# Screening of crystals that contain gallium for a chosen volume per atom

Using the unnamed code with HSE06, the volume per atom was computed candidate by candidate to find which of 12 crystals that contain gallium comes to 37.854 Å³ within 0.900 Å³.

For each candidate, the known mean atomic mass is given in the following table.

| candidate | structure | mean atomic mass (u) |
|---|---|---|
| Nb2GaC | R3m | 67 |
| Ca2GaAgTe4 | I-42m | 96 |
| BaCaGaRuO6 | F-43m | 44 |
| ScGaO3 | P6_3/mmc | 33 |
| Sc4GaN5 | R-3m | 32 |
| Al5Ga3Sb4As4 | Cm | 71 |
| GaInP2 | P4/mmm | 62 |
| ZnGa2O4 | spinel | 38 |
| Sc2Ga2InN5 | C2/m | 41 |
| YGaO3 | R-3c | 41 |
| AlGa2Cd3Bi3Te3 | Cm | 126 |
| Zn2GaNO2 | Cmc2_1 | 41 |

In earlier results for crystals that contain gallium, a higher mean atomic mass usually came with a larger volume per atom. Candidates were selected with this in mind. To begin, Al5Ga3Sb4As4 is taken, giving a volume per atom of 26.589 Å³. Below target. Next is Ca2GaAgTe4, chosen for its higher mean atomic mass (96 u), with the result 37.583 Å³. At 37.583 Å³, Ca2GaAgTe4 meets the target, which completes the search after two runs.